## How to pick, from crystals of three elements, a crystal with a given band gap

Here we search among 13 crystals of three elements for a crystal with a band gap of 1.680 eV, give or take 0.050 eV. Each candidate is calculated separately with PBE+D3 in GPAW. Before these calculations, the crystal structures had already been relaxed with a different method, PBE. The table below gives the mean atomic mass of each candidate, a value we already know before the search begins.

| candidate | structure | mean atomic mass (u) |
|---|---|---|
| AlInP2 | F-43m | 51 |
| Zn2CuAg | P4/mmm | 76 |
| AlGa5P6 | P3m1 | 47 |
| AlIn3P4 | Cm | 62 |
| In2SbP3 | P-6m2 | 74 |
| Ga3InP4 | Pm | 56 |
| Al7Sb4P3 | C2 | 55 |
| GaAl3As4 | P2/m | 56 |
| Al3BAs4 | Pm | 49 |
| CdSnO3 | C2/m | 56 |
| CuAgAu2 | P4/mmm | 141 |
| GaIn3P4 | P-43m | 67 |
| Ga3As2P | Imm2 | 65 |

A helpful pattern comes from earlier results for crystals of three elements: when the mean atomic mass is higher, the band gap is mostly smaller. We use this to decide where to look.

For CdSnO3, the first candidate, the result is 0.742 eV. The result is too low. Following our rule, we turn to AlGa5P6, which has a lower mean atomic mass of 47 u, and obtain 1.670 eV. That is close enough to 1.680 eV, which makes this crystal the one we wanted. We needed two runs to find it.